# Identifying, among crystals of two elements, a crystal with a given effective electron mass

Among 9 crystals of two elements, a crystal with an effective electron mass of 0.13 mₑ, within 0.01 mₑ, was sought by calculating the effective electron mass of one candidate after another with PBE in Quantum ESPRESSO 7.5.

The table below lists the candidates together with their minimum direct gap, taken from earlier calculations.

\begin{tabular}{lrr}
\hline
candidate & structure & minimum direct gap (eV) \\
\hline
CsBr & rock salt & 4.27 \\
NaBr & rock salt & 4.06 \\
PbSe & rock salt & 0.43 \\
TlCl & zinc blende & 3.34 \\
BN & wurtzite & 8.24 \\
MgTe & zinc blende & 2.33 \\
RbBr & rock salt & 4.19 \\
KBr & rock salt & 4.34 \\
LiI & rock salt & 4.26 \\
\hline
\end{tabular}

Among crystals of two elements, a larger minimum direct gap has in earlier results mostly gone with a larger effective electron mass, which served as a guide in choosing the next candidate.

The first candidate is BN, whose effective electron mass comes out as 0.42 mₑ. Since the value exceeds the target, the next candidate is KBr, whose minimum direct gap is smaller at 4.34 eV. Its result is 0.39 mₑ. As the value is above the target, PbSe is chosen next for its smaller minimum direct gap of 0.43 eV, and it gives 0.13 mₑ. Its result meets the target of 0.13 mₑ within the tolerance, which identifies it as the crystal sought.